# Matching a desired band gap within crystals that contain silicon

The question is which of 8 crystals that contain silicon has a band gap of 4.59 eV, within 0.20 eV. Candidates were calculated one after another with r2SCAN+D4 using VASP 6.6.1. Relaxation of the crystal structures had been carried out with PBEsol before these calculations.

The candidates are listed below together with their known mean atomic mass.

```
candidate  structure  mean atomic mass (u)
Si3N4          Fd-3m                 20.04
LaZn3Si2      P6/mmm                 65.20
SiO2          P6_222                 20.03
ErSi2         P6/mmm                 74.48
SiO2        P4_32_12                 20.03
SiO2        fluorite                 20.03
Na2SiO3       Cmc2_1                 20.34
PrZn3Si2      P6/mmm                 65.54
```

The selection was guided by earlier results for crystals that contain silicon, in which a higher mean atomic mass is mostly accompanied by a smaller band gap.

The first candidate is ErSi2, whose band gap was calculated as 0.00 eV.

Too low a result led to the choice of a crystal with a lower mean atomic mass, namely Na2SiO3 (20.34 u), which yielded 4.59 eV.

The result matches the target of 4.59 eV, and the search among the crystals was ended.